Our question concerns Mg2SiGeN4 (P2_1): what biaxial strain in the (010) plane brings its in-plane stress to 3.28 GPa, give or take 0.40 GPa? To find out, we run PBEsol calculations in VASP. Only -1, -0.5, +0.5 and +1 % are available as settings for the runs, and any answer must be chosen from among them.

The first calculation, at +0.5 %, yields 1.78 GPa. Our current result is too low, and we know that more stretching needs more tensile stress. This tells us which side of the range to search, and the next run, with +1 %, gives 3.49 GPa. That is close enough to the target of 3.28 GPa, and the search stops after two runs.